Tuning the volume per atom of ZnHgSe2 (P3m1) by share of Se replaced by Te

Calculations with PET-MAD-S 1.6 in UPET were used to determine the share of Se replaced by Te for which ZnHgSe2 (P3m1) reaches a volume per atom of 30.37 Å³, within 0.20 Å³. Calculations are available only at 0, 16.7, 66.7, 83.3 and 100 %, so the answer is limited to these settings.

A first calculation at 100 % yields 31.92 Å³. With the first run at an extreme setting giving too high a value, there was only one way to go, and 66.7 % was run next, giving 29.87 Å³. With the target between the values at 66.7 % and 100 %, we tried 83.3 %, between the two, which yields 30.86 Å³. The neighbouring settings 66.7 % and 83.3 % bracket the target of 30.37 Å³, but both results fall outside the tolerance, and the search stops without a match. The nearest result is 30.86 Å³ at 83.3 %. Joining the two results by a straight line gives about 75 % for the target.